## Selecting one of the crystals that contain lead by its maximum atomic spin moment

In this section, 11 crystals that contain lead were searched for one with a maximum atomic spin moment of 1.925 μB to within 0.100 μB. The runs were made one after another with PBEsol in the unnamed code. Values of the mean nearest-neighbour distance, known for each candidate from earlier work, are given in the table below.

| candidate | structure | mean nearest-neighbour distance (Å) |
|---|---|---|
| FePdPb4 | I422 | 2.9054 |
| SrRu2PbO6 | I-42m | 2.0893 |
| RuPbO3 | I4/mcm | 2.0936 |
| La2MnCoPb2 | P-4m2 | 2.8672 |
| V3Mn3Pb2 | Pm | 2.4020 |
| LaFe2PbO6 | R32 | 2.0431 |
| Y2MnCoPb2 | P-4m2 | 2.8178 |
| Rb4MoPbCl12 | R-3m | 2.6985 |
| FePdSn2Pb2 | C2 | 2.8268 |
| CrHgPb2S4 | P4/mmm | 2.4749 |
| VPbB2O6 | R-3 | 1.5504 |

The selection was guided by earlier results for crystals that contain lead, in which the maximum atomic spin moment was mostly larger where the mean nearest-neighbour distance was larger.

The first candidate was Y2MnCoPb2, whose maximum atomic spin moment came out at 3.348 μB.

As the value was above the target, RuPbO3 was calculated next, having a smaller mean nearest-neighbour distance, 2.0936 Å. It gave 0.694 μB.

A straight line through the last two results put the target at a mean nearest-neighbour distance of about 2.4295 Å. Of the candidates left, V3Mn3Pb2 came nearest, at 2.4020 Å, and it gave 2.045 μB.

At this stage the search was ended, having found no crystal that met the requirement. The guiding rule, applied to the results so far, called for a mean nearest-neighbour distance between 2.0936 Å and 2.4020 Å. The untried candidates were examined and none lay within those bounds. V3Mn3Pb2 had given the nearest result, with 2.045 μB.